### Finding the strain along [001] under uniaxial stress at which Ga2Cd3Pt3 (Pmm2) reaches a target density

We want a density of 11.737 g/cm³ for Ga2Cd3Pt3 (Pmm2), within 0.005 g/cm³. The setting to change is the strain along [001] under uniaxial stress. All runs are PBE calculations in VASP. The available settings are -0.8, 0, +0.8 and +1.6 %. Runs at any other setting are not possible.

We begin with 0 % and obtain 11.805 g/cm³. So far the result is too high. Because stretching a crystal usually lowers its density, the next setting is +1.6 %. It gives 11.735 g/cm³. That is within the tolerance, so the search stops here. By interpolation, the setting for exactly 11.737 g/cm³ is about +1.554 %.